The change in volume per atom of cadmium-doped crystals: a search for a target value

There are 9 cadmium-doped crystals to choose from. The aim is a change in volume per atom of -1.655 %, within 0.100 %. Candidates are calculated one after the other with PBEsol in VASP 6.6.1. The distance to the site's neighbours of each candidate is known from earlier calculations. The values are listed below.

```
candidate    crystal structure                                                                 defect  mean distance to neighbours (Å)
RbZnF3        cubic perovskite                                             Cd-doped, cell of 40 atoms                             2.19
ScZr2InN4                  R3m                                             Cd-doped, cell of 32 atoms                             2.39
Al4SbAs3                    Cm  Cd-doped, +1.2% biaxial strain in the (10-10) plane, cell of 32 atoms                             2.62
Al3In2AsP4                Imm2                                             Cd-doped, cell of 30 atoms                             2.54
Ga4SiPb                    R3m                                             Cd-doped, cell of 24 atoms                             2.95
Al4CuPt                   R-3m                                             Cd-doped, cell of 24 atoms                             2.63
Li2O                      R-3m    Cd-doped, +1.6% biaxial strain in the (111) plane, cell of 24 atoms                             2.29
AlCoCu            half-Heusler                                             Cd-doped, cell of 24 atoms                             2.45
Al3GaSbAs2P                 Pm                                             Cd-doped, cell of 32 atoms                             2.63
```

The choice is guided by a trend. For cadmium-doped crystals, those with a larger distance to the site's neighbours mostly show a smaller change in volume per atom.

A first calculation, for Cd-doped RbZnF3, gives a change in volume per atom of 3.015 %. The result lies above the target. We therefore turn to a crystal with a larger distance to the site's neighbours: Cd-doped AlCoCu, at 2.45 Å. Its value is 1.735 %. The value is too high. A larger distance to the site's neighbours is called for, so Cd-doped Al4CuPt comes next (2.63 Å). The result is 1.691 %. Too high. We move to a larger distance to the site's neighbours and select Cd-doped Ga4SiPb, with 2.95 Å. There the value is -1.664 %. The search is complete after four runs. This is the crystal sought.